## Which of the crystals of space group P3m1 that contain selenium comes closest to the target density of states near the Fermi level

Using PBEsol in VASP, we searched among 11 crystals of space group P3m1 that contain selenium for one whose density of states near the Fermi level is 0.604 states/eV per atom, allowing a deviation of 0.020 states/eV per atom, and calculated the candidates one by one.

For each of the candidates, the volume per atom is available from previous calculations, as shown below.

```
candidate	volume per atom (Å³)
Mn2PdSe2S	17.08
TiMoSeS	15.17
MnHgTeSe	29.10
SnPbSeS	26.83
MnMoSeS	14.33
PtTeSe	21.81
NiPb2TeSe2	24.01
NiTeSe	19.34
PdTeSe	21.40
Sn2SeS	26.32
ZrHfSiSe6	20.80
```

Earlier results for crystals of space group P3m1 that contain selenium show that those with a larger volume per atom mostly have a lower density of states near the Fermi level, and this was used to guide the choice of candidates.

Our starting point was PtTeSe, for which the calculation gave 0.340 states/eV per atom. That was lower than wanted, so the search continued with TiMoSeS, which has a smaller volume per atom at 15.17 Å³. Its result was 0.698 states/eV per atom. From a linear estimate based on the last two results we expected the target near a volume per atom of 16.91 Å³, so we took Mn2PdSe2S, the closest remaining candidate at 17.08 Å³, and obtained 0.348 states/eV per atom. After three runs, the search closes without finding the crystal it was looking for. The rule behind the search, applied to the results so far, calls for a volume per atom between 15.17 Å³ and 17.08 Å³, but no candidate that remains untried lies within those bounds. Of the crystals computed, TiMoSeS came closest, with 0.698 states/eV per atom.